Finding the biaxial strain in the (010) plane that gives Mg2ZnO3 (Immm) a chosen band gap

This search looks for the biaxial strain in the (010) plane that gives Mg2ZnO3 (Immm) a band gap of 3.684 eV, to within 0.010 eV. Each run is an r2SCAN calculation in VASP. The geometries come from an earlier relaxation with PBEsol. Runs can be made at -2.4, -1.6, -0.8 and 0 % only.

At 0 %, the first result is 3.587 eV. A result that is too low at an extreme setting leaves settings on one side only. The search therefore continued with -0.8 %. This run gave 3.691 eV. The value is within the tolerance of the target, so the search stopped.